**The mean nearest-neighbour distance of Sc3Fe2Si3 (Cmcm) as a function of the shear strain between [100] and [010]**

Calculations with VASP, using LDA, are employed to determine the shear strain between [100] and [010] at which the mean nearest-neighbour distance of Sc3Fe2Si3 (Cmcm) equals 2.424 Å to within 0.001 Å. Calculations are, however, available only at 0, +1.12, +2.25 and +3.38 %, so the answer must be drawn from these settings alone.

The calculation at 0 % returns 2.430 Å.

At the extreme setting tried first, the value came out too high. This leaves only the settings on one side of it, and of these +1.12 % is the next to be tried, yielding 2.427 Å.

A straight line through the last two runs reaches the target at about +2.2 %. The nearest available setting is +2.25 %, which gives 2.424 Å.

With the target met to within the tolerance, nothing further is required.